**Matching a wanted formation energy within crystals of space group Fddd**

We are looking among 11 crystals of space group Fddd for one with a formation energy of -1.79 eV/atom, give or take 0.07 eV/atom. Each candidate is calculated separately with PBE+U in VASP 6.6.1.

We already have the volume per atom for all candidates from earlier calculations. Here they are.

| candidate | volume per atom (Å³) |
|---|---|
| CsK2Mn2O4 | 18.35 |
| K2NaMn2O4 | 16.50 |
| GdOs2C2 | 14.13 |
| GdRe2B2 | 15.22 |
| Eu2AgSi3 | 23.30 |
| Ni2HgAs2O8 | 13.37 |
| Mn2ZnO4 | 11.30 |
| Li4Mn2O5 | 10.05 |
| Na4Ni2O5 | 11.95 |
| Mn2CdO4 | 12.54 |
| Mn2HgO4 | 12.86 |

Among crystals of space group Fddd, a larger volume per atom has mostly gone with a higher formation energy in earlier results. That guides which candidate we try.

The first calculation, for Eu2AgSi3, gives a formation energy of -0.49 eV/atom. That is too high, so the next pick has a smaller volume per atom: K2NaMn2O4, at 16.50 Å³. It gives -1.76 eV/atom. So this crystal is the one we were looking for.